Screening crystals that contain indium for a target maximum zone-centre phonon frequency without LO shift

Here is how I searched 11 crystals that contain indium for a maximum zone-centre phonon frequency without LO shift of 660 cm⁻¹, within 10 cm⁻¹. The runs used LDA in the unnamed code, one candidate at a time.

The table lists the volume per atom of every candidate. These values come from earlier calculations.

| candidate | volume per atom (Å³) |
|---|---|
| InMo3Te3 (P6_3/m) | 23.8 |
| Al2InBAs4 (R3m) | 21.3 |
| Al3In (P-6m2) | 18.3 |
| ScIn3N4 (P3m1) | 14.7 |
| In2O (Pn-3m) | 20.4 |
| TiInN2 (P4/mmm) | 10.8 |
| Al2InP3 (P3m1) | 21.5 |
| ScInN2 (P-3m1) | 13.5 |
| ScInO3 (P6_3/mmc) | 12.4 |
| Ga3InCu4O8 (C2/m) | 11.2 |
| InMo3S3 (P6_3/m) | 18.5 |

Earlier results for crystals that contain indium show that those with a larger volume per atom mostly have a lower maximum zone-centre phonon frequency without LO shift. I used that to pick the next candidate.

1. First up was Ga3InCu4O8. The result was 764 cm⁻¹.
2. The result was above the target. So I went to a larger volume per atom and chose ScIn3N4 (14.7 Å³). That gave 632 cm⁻¹.
3. A straight line through the two latest results hits the target at a volume per atom of about 14.0 Å³. The best match left is ScInN2, at 13.5 Å³, and it gave 573 cm⁻¹.
4. ScInN2 went the wrong way, despite the rule of thumb. Volume per atom clearly isn't the whole story. The search continued. With the value too low, a smaller volume per atom is sought, and ScInO3 (12.4 Å³) is selected. It returns 655 cm⁻¹.

This one fits, so I stopped here.